## Matching a wanted substitution energy among tin-doped crystals

The search covers 16 tin-doped crystals. The goal is a substitution energy of 1.796 eV, within 0.200 eV. One by one, candidates get an r2SCAN+rVV10 calculation in the unnamed plane-wave code.

Earlier calculations supply one number per candidate: its distance to the site's neighbours. The table gives these numbers.

| candidate | crystal structure | defect | mean distance to neighbours (Å) |
|---|---|---|---|
| Mg2AlIn | P2/m | Sn-doped, cell of 32 atoms | 3.18 |
| Al6Ni2CuPt | P3m1 | Sn-doped, cell of 30 atoms | 2.54 |
| ZrP2S6 | P4_2/m | Sn-doped, cell of 36 atoms | 2.41 |
| MnNiF6 | R-3 | Sn-doped, cell of 32 atoms | 1.96 |
| ScGeSbTe4 | R3m | Sn-doped, cell of 28 atoms | 3.12 |
| Bi4Sb2Te8S | C2/m | Sn-doped, cell of 30 atoms | 3.06 |
| PbSb2O6 | P-31m | Sn-doped, cell of 54 atoms | 2.06 |
| Al7Cu | P2/m | Sn-doped, cell of 32 atoms | 2.91 |
| FeSi | CsCl type | Sn-doped, cell of 32 atoms | 2.46 |
| AlGa3P4 | P-43m | Sn-doped, cell of 32 atoms | 2.52 |
| MnAl12 | Im-3 | Sn-doped, cell of 26 atoms | 2.86 |
| PbTiO3 | P4mm | Sn-doped, cell of 40 atoms | 2.59 |
| ScAl2In3N6 | P31m | Sn-doped, cell of 36 atoms | 2.07 |
| Sc2O3 | C2/m | Sn-doped, cell of 30 atoms | 2.09 |
| SrTiO3 | cubic perovskite | Sn-doped, cell of 40 atoms | 2.01 |
| ScTaPb2O6 | Pmm2 | Sn-doped, cell of 40 atoms | 2.54 |

The choice follows a trend seen in earlier results for tin-doped crystals. In these crystals, the substitution energy mostly falls as the distance to the site's neighbours rises. A larger distance to the site's neighbours usually means a lower substitution energy. Sn-doped Al7Cu comes first. It gives 0.983 eV. That falls short. Next is Sn-doped PbTiO3, whose distance to the site's neighbours is smaller at 2.59 Å. The calculation yields 0.374 eV. The result for Sn-doped PbTiO3 moved away from the target, against the rule of thumb. So the distance to the site's neighbours is not all that counts. The search goes on. To bring the value up, we need a smaller distance to the site's neighbours. Sn-doped ZrP2S6 has 2.41 Å and gives 1.880 eV. This is the crystal the search was looking for.